### Finding the biaxial strain in the (110) plane that gives SiGeO4 (I-4) a chosen in-plane stress

At what biaxial strain in the (110) plane does the in-plane stress of SiGeO4 (I-4) come to 1.876 GPa, within 0.200 GPa? I answered this with r2SCAN calculations in VASP. The calculations were limited to the settings -2.4, -1.2, +1.2 and +2.4 %. Any answer therefore refers to one of these values rather than to a point in between.

The search began with a run at −1.2 %, giving −0.949 GPa. It is known that more stretching needs more tensile stress. As the result up to this point was too low, this pointed towards +1.2 %, which gave 0.931 GPa.

A linear estimate from the last two runs puts the target at roughly +2.4 %, so the next run was at +2.4 %, the closest setting available. It gives 1.809 GPa. Since this is within the tolerance, the search stopped at this point, having taken three runs.